Among 9 crystals of space group I4/mmm that contain oxygen, which one reaches a band gap of 5.23 eV within 0.20 eV? The band gap is calculated for a single candidate at a time, using LDA in VASP. The geometries were not relaxed in this step, but earlier with r2SCAN. Each candidate comes with a known mean atomic mass, as listed below.

\begin{tabular}{lr}
\hline
candidate & mean atomic mass (u) \\
\hline
Li2La2Si3O10 & 32 \\
K2La2Si3O10 & 35 \\
Sr2Ti2As2OF2 & 53 \\
Na2La2Si3O10 & 33 \\
Sr2Ti2P2OF2 & 43 \\
Ca2SiO4 & 25 \\
Ba2Fe2H2Se2O & 62 \\
Ba2Fe2Se2OF2 & 66 \\
SiO2 & 20 \\
\hline
\end{tabular}

Among crystals of space group I4/mmm that contain oxygen, a higher mean atomic mass has mostly gone together with a smaller band gap in earlier results. This helps us decide which candidate to try.

Starting with Li2La2Si3O10, we get 2.63 eV. The value is too low. SiO2 has a lower mean atomic mass, namely 20 u, so it comes next, giving 5.32 eV. This crystal meets the target of 5.23 eV within the tolerance, which ends the search after two runs.